**A search through crystals with the Heusler structure for a given Debye temperature**

Which of 12 crystals with the Heusler structure has a Debye temperature of 436.32 K, within 10.00 K? To find out, the Debye temperature is calculated with PBE in GPAW, one candidate at a time. Previous calculations supply the starting point here, namely the mean nearest-neighbour distance of each candidate:

| candidate | mean nearest-neighbour distance (Å) |
|---|---|
| FeRu2Sn | 2.70 |
| VAlFe2 | 2.48 |
| TiNbRu2 | 2.71 |
| Ru2SiAs | 2.61 |
| Li2LaIn | 3.09 |
| Li2LaPb | 3.09 |
| TaAlFe2 | 2.56 |
| Al2CoRu | 2.55 |
| LiCrRu2 | 2.52 |
| MnCo2Si | 2.44 |
| NbAlFe2 | 2.56 |
| LiMgPd2 | 2.69 |

Past results for crystals with the Heusler structure suggest that a larger mean nearest-neighbour distance mostly comes with a lower Debye temperature. The search leans on that tendency when picking candidates.

To start with, TiNbRu2 is calculated and gives 360.42 K. The value lies below the target. A smaller mean nearest-neighbour distance is needed, and Ru2SiAs, with 2.61 Å, gives 440.78 K. That falls inside the tolerance, so this is the crystal the search set out to find.